### Finding the strain along [11-20] under uniaxial stress that gives AlN (wurtzite) its wanted uniaxial stress

Which strain along [11-20] under uniaxial stress gives AlN (wurtzite) a uniaxial stress of -2.24 GPa, within 0.50 GPa, is the question here, and calculations with PBEsol in VASP 6.6.1 settle it. Only the settings -1.5, -0.75, +0.75 and +1.5 % enter the calculations, so the answer must come from among them.

We begin at +1.5 % and obtain 4.58 GPa. The search now has a value that is too high. Because more stretching needs more tensile stress, it turns to +0.75 %, and this run produces 2.33 GPa. The two most recent runs define a straight line that meets the target at about -0.77 %. The run at -0.75 %, the nearest available setting, gives -2.43 GPa. The search ends at -0.75 %, where -2.43 GPa meets the target after three runs.